Finding the share of Cu replaced by Ni that gives Cu (fcc) a target volume per atom

Using PBEsol in the unnamed code, the share of Cu replaced by Ni was adjusted from run to run to bring the volume per atom of Cu (fcc) to 11.34 Å³, within 0.05 Å³. The available settings are limited to 0, 25, 50, 75 and 100 %.

A first calculation at 75 % returns 10.57 Å³. The value is below the target. With only one point the direction is unclear, so 50 % is tried next, giving 10.77 Å³.

The change was in the right sense but insufficient, so 25 % is tried, with a result of 11.03 Å³. The last step went in the right direction but not far enough, so the next run is at 0 %, further on. It gives 11.32 Å³. The value is accepted, being within the tolerance, and the search ends.

For reference, the runs are summarised below in the order in which they were performed.

| share replaced (%) | volume per atom (Å³) |
|---|---|
| 75 | 10.57 |
| 50 | 10.77 |
| 25 | 11.03 |
| 0 | 11.32 |